Using PBE0@PBE in GPAW, we look for the pressure that brings the band gap of Al7GaN8 (P3m1) to 5.55 eV, with a tolerance of 0.01 eV. The structures used here come from an earlier relaxation with PBE. The available settings are limited to 0, 1.5, 3 and 4.5 GPa.

The first run, at 0 GPa, gives 5.35 eV. The first run already used a setting at one end of the range, and its result came out too low. That leaves only the settings on one side, so the next run uses 3 GPa, which gives 5.48 eV. A linear estimate from the last two runs points to about 4.6 GPa. The nearest setting we can use is 4.5 GPa, and it gives 5.54 eV. The result falls within the tolerance, so the search is finished after three runs.